## Setting the biaxial strain in the (0001) plane to reach a target band gap in La2O3 (P-3m1)

This section finds the biaxial strain in the (0001) plane that gives La2O3 (P-3m1) a band gap of 5.28 eV, within 0.01 eV. All runs used HSE06 as implemented in Quantum ESPRESSO 7.5. We took the structures from earlier relaxations with PBE. Only -0.5, 0, +0.5 and +1 % are available as settings for the runs.

The first run, at +1 %, gives 5.16 eV.

An extreme setting was tried first. It gave a value that was too low, which left settings on one side only. The second run, with 0 %, gave 5.28 eV.

The search stops here, since the result matches 5.28 eV within the tolerance.